The search covers 14 crystals of three elements. Target: a formation energy of -1.758 eV/atom, within 0.070 eV/atom. Each run is one PBE calculation in VASP 6.6.1 for one candidate. Earlier calculations give the mean nearest-neighbour distance of each candidate:

| candidate | mean nearest-neighbour distance (Å) |
|---|---|
| W5Si9Sn (Fmm2) | 2.6071 |
| Ti4NbN5 (I4/m) | 2.1159 |
| Li3MgAg4 (Im-3m) | 2.7943 |
| In4As3P (Amm2) | 2.6339 |
| Na2OsSe4 (P-62m) | 2.6468 |
| Li2CrO3 (C2/c) | 1.8505 |
| YB2C2 (P4/mbm) | 1.7560 |
| Hf3Ge4Sn (P3m1) | 2.6498 |
| YScN2 (P-1) | 2.3074 |
| WGeO5 (Pmma) | 1.8980 |
| InCuSe2 (Pmn2_1) | 2.4888 |
| Ti2N2O (I4/mmm) | 1.8958 |
| Ir4SiGe3 (I4mm) | 2.5164 |
| Mg6CdSn (P4/mmm) | 3.1435 |

Among crystals of three elements, earlier results link mean nearest-neighbour distance and formation energy: those with a larger mean nearest-neighbour distance mostly have a higher formation energy. This helps us pick.

We start with W5Si9Sn. The result is -0.182 eV/atom. Too high. We move to a smaller mean nearest-neighbour distance and pick Li2CrO3, whose mean nearest-neighbour distance is 1.8505 Å. This gives -2.091 eV/atom. From a straight line through the two most recent points, a mean nearest-neighbour distance of about 1.9825 Å is expected to meet the target. Among those left, WGeO5 (1.8980 Å) is nearest, and its result is -1.702 eV/atom. So the search ends with this crystal, close enough to -1.758 eV/atom.